Which of 9 crystals of space group Imm2 has a band gap of 0.72 eV, within 0.06 eV? The band gap is calculated with PBE in PySCF 2.15.1, one candidate at a time. The structures used here had earlier been relaxed with PBEsol.

Already available for each candidate is its mean atomic mass, as follows.

```json
[
  {"candidate": "In2S3", "mean atomic mass (u)": 65.2},
  {"candidate": "TaNbAsP", "mean atomic mass (u)": 94.9},
  {"candidate": "AlIn2Sb2P", "mean atomic mass (u)": 88.5},
  {"candidate": "Al3AsP2", "mean atomic mass (u)": 36.3},
  {"candidate": "InSb", "mean atomic mass (u)": 118.3},
  {"candidate": "In3As2P", "mean atomic mass (u)": 87.5},
  {"candidate": "Al4BSb5", "mean atomic mass (u)": 72.8},
  {"candidate": "Al3As2P", "mean atomic mass (u)": 43.6},
  {"candidate": "In3SbP2", "mean atomic mass (u)": 88.0}
]
```

Within crystals of space group Imm2, mean atomic mass and band gap mostly move in opposite directions in earlier results, with a higher mean atomic mass giving a smaller band gap. This guides which candidate comes next.

The search starts with AlIn2Sb2P, which gives 0.16 eV. That lies below the target. Choosing a lower mean atomic mass leads to In2S3, at 65.2 u, which gives 0.74 eV. It is therefore the crystal that was sought, and no further candidates need checking.